The aim here is to find the strain along [0001] under uniaxial stress at which the uniaxial stress of ZrVCN (R3m) reaches 2.12 GPa within 0.40 GPa, using PBEsol calculations in ABINIT. Runs are available at -1, -0.5, +0.5 and +1 % and at no other settings, which means the setting in question can only be one of these.

The search begins at -0.5 %, where the result is -2.06 GPa. It is known that more stretching needs more tensile stress. With the current value too low, this pointed the search toward +1 %, and the run there gave 4.08 GPa. From a straight line through the last two runs, the target should be reached at about +0.52 %. The next run is therefore made at +0.5 %, the nearest setting available, and gives 2.04 GPa. This satisfies the tolerance, and the search is complete.